Which of 15 crystals that contain zirconium has a formation energy of −1.890 eV/atom, within 0.100 eV/atom? I calculate the formation energy one candidate at a time with r2SCAN in GPAW 26.7.0. Known volumes per atom from earlier calculations, one per candidate:

```json
[
  {"candidate": "Zr3HfO8 (P-42m)", "volume per atom (Å³)": 11.2},
  {"candidate": "ZrAgGe2 (P4/nmm)", "volume per atom (Å³)": 18.0},
  {"candidate": "ZrN (rock salt)", "volume per atom (Å³)": 12.0},
  {"candidate": "Zr3Al3C5 (P6_3/mmc)", "volume per atom (Å³)": 12.2},
  {"candidate": "ZrMoSi4 (P2)", "volume per atom (Å³)": 14.9},
  {"candidate": "Zr2HfTiSi8 (Cm)", "volume per atom (Å³)": 16.0},
  {"candidate": "ZrHf2SiO8 (Pm)", "volume per atom (Å³)": 11.4},
  {"candidate": "Zr4SeC2S (P-6m2)", "volume per atom (Å³)": 16.0},
  {"candidate": "ZrSi3Ge3C (R3m)", "volume per atom (Å³)": 18.8},
  {"candidate": "ZrAl2 (cubic Laves)", "volume per atom (Å³)": 17.6},
  {"candidate": "Zr2SiC (Pmmn)", "volume per atom (Å³)": 16.2},
  {"candidate": "Ba4Zr2HfTiO12 (I4mm)", "volume per atom (Å³)": 14.3},
  {"candidate": "ZrCd3 (I4/mmm)", "volume per atom (Å³)": 20.9},
  {"candidate": "ZrHfSi2 (Pmn2_1)", "volume per atom (Å³)": 17.3},
  {"candidate": "ZrNi2PtSi4 (Pm)", "volume per atom (Å³)": 14.6}
]
```

Within crystals that contain zirconium, earlier results link a larger volume per atom to a higher formation energy in most cases. I let this steer the search.

1. First, Zr2HfTiSi8: −0.595 eV/atom.
2. The result is above the target. Next is Zr3Al3C5, whose volume per atom is smaller at 12.2 Å³. It gives −0.741 eV/atom.
3. Above the target, so the next candidate should have a smaller volume per atom. Zr3HfO8, at 11.2 Å³, gives −3.746 eV/atom.
4. Drawing a straight line through the last two points, I expect the target at a volume per atom of roughly 11.8 Å³. I pick ZrN (12.0 Å³) and get −1.952 eV/atom.

ZrN meets the target with −1.952 eV/atom, after four runs.